**Searching crystals of space group I4/mcm for a target quasiparticle mass enhancement**

This section looks for a crystal among 10 crystals of space group I4/mcm whose quasiparticle mass enhancement is 1.459, within 0.040. Candidates are calculated one after another with PBEsol+DMFT in w2dynamics. These calculations start from structures that had already been relaxed with PBEsol. DMFT describes the paramagnet at 600 K.

Each candidate's maximum instantaneous d-shell moment comes from earlier calculations and is shown in the following table.

| candidate | max. instantaneous moment of a d shell (μB) |
|---|---|
| In2Co | 1.4 |
| MnGe2 | 2.2 |
| SrMoO3 | 1.8 |
| Fe2B | 1.9 |
| Mn2B | 2.0 |
| FeGe2 | 1.8 |
| CaMoO3 | 1.8 |
| CoGe2 | 1.4 |
| Mn2C | 2.0 |
| In2Rh | 1.1 |

Earlier results for crystals of space group I4/mcm show that those with a larger maximum instantaneous d-shell moment mostly have a larger quasiparticle mass enhancement. This guides the choice of candidates. For In2Co, the first candidate, the result is 1.401. The result falls short of the target. Moving to a larger maximum instantaneous d-shell moment, the next candidate is SrMoO3 (1.8 μB), which gives 1.461. That makes it the crystal sought, and the search stops after two runs.